The aim is to find the biaxial strain in the (001) plane at which the density of CeRu2Si2 (I4/mmm) reaches 8.035 g/cm³, within 0.007 g/cm³, using PBEsol calculations in VASP. For now, the runs are limited to the settings -1.5, -1, -0.5 and 0 %.

The search begins at 0 %, which gives 7.993 g/cm³. At present the value is too low. Physics tells us that stretching a crystal usually lowers its density, so -1 % comes next. Its result is 8.084 g/cm³.

From the last two runs, a straight line puts the target at about -0.46 %. Closest to that is -0.5 %, with a result of 8.039 g/cm³. That is close enough to 8.035 g/cm³, and the search stops after three runs.